The question was at which biaxial strain in the (001) plane the density of PdPb2 (I4/mcm) comes to 11.95 g/cm³, within 0.03 g/cm³. I answered it by calculations with r2SCAN in VASP. Only the settings 0, +1.5, +3 and +4.5 % can be run, and no values in between.

The calculation at 0 %, the first of the series, gave 12.16 g/cm³. It is known that stretching a crystal usually lowers its density. As the value was too high, the next run used +3 %, and the result was 11.77 g/cm³. The last two runs, joined by a straight line, suggest about +1.6 %. At +1.5 %, the nearest setting available, the result was 11.97 g/cm³. The target is therefore reached at +1.5 %, where the value is 11.97 g/cm³. This required three runs.